### Finding a crystal with a chosen minimum optical phonon frequency among crystals of space group R3m

The task is to find, among 10 crystals of space group R3m, a crystal whose minimum optical phonon frequency is 42.69 cm⁻¹ within 1.00 cm⁻¹. The calculations use vdW-DF-cx in SIESTA 5.4.2. They are done one candidate at a time. The volume per atom of every candidate is known from earlier calculations. Here they are.

```
candidate  volume per atom (Å³)
Mg2PBr                   27.919
Hg2PI                    31.409
InAuSe2                  23.058
Mg2AsBr                  29.381
MgZnTeSe                 27.625
MgHgS2                   24.603
CaZnTeSe                 31.485
AlInAs2                  26.149
Mg2PI                    30.524
MgHgTeSe                 31.579
```

Among crystals of space group R3m, a larger volume per atom mostly goes with a lower minimum optical phonon frequency. Earlier results show this. It guides which candidate to try next. We start with Mg2PBr. The result is 53.04 cm⁻¹. The last result is too high. So the next candidate has a larger volume per atom: Hg2PI, at 31.409 Å³. It gives 28.05 cm⁻¹. Drawing a straight line through the last two results gives about 29.364 Å³ for the volume per atom. Of those left, Mg2AsBr (29.381 Å³) is nearest: 49.17 cm⁻¹. Linear estimate from the last two results: volume per atom about 30.003 Å³. Closest remaining candidate Mg2PI (30.524 Å³) gives 42.68 cm⁻¹. This crystal is the one sought. The search took four runs.